Adjusting the mean nearest-neighbour distance of K3LiO2 (Pn-3m) by varying the pressure

We look for the pressure that brings the mean nearest-neighbour distance of K3LiO2 (Pn-3m) to 2.46 Å within 0.01 Å, calculating with PBEsol in Quantum ESPRESSO 7.5. The possible settings for a run are limited to 0, 4, 8, 12 and 16 GPa, so the answer has to be found among these values.

Starting at 0 GPa, the result is 2.64 Å. Because pressure usually brings the atoms closer together, a result that is too high tells us which side to search next. The protocol takes 8 GPa and obtains 2.50 Å. The last two runs, joined by a straight line, point to roughly 10.3 GPa. The closest setting that can be used is 12 GPa, and it yields 2.46 Å. The deviation from the target is now within the tolerance. The search therefore ends after three runs.